At which thickness of a film with (11-20) faces does the mean nearest-neighbour distance of Al2SbP (R3m) come to 2.386 Å, within 0.003 Å? I answered this with PET-MAD-S 1.6 calculations in UPET. The available settings are 4.1, 8.3, 12.4 and 16.6 Å. No runs are possible between or beyond these values.

At 8.3 Å, the first run gave 2.425 Å. The value is too high, and one run alone does not show the direction. A second run at 12.4 Å gave 2.435 Å.

The last step went the wrong way, so I tried 4.1 Å, on the other side. It gave 2.384 Å. Since this lies within the tolerance, no further runs were needed. The search took three runs in total.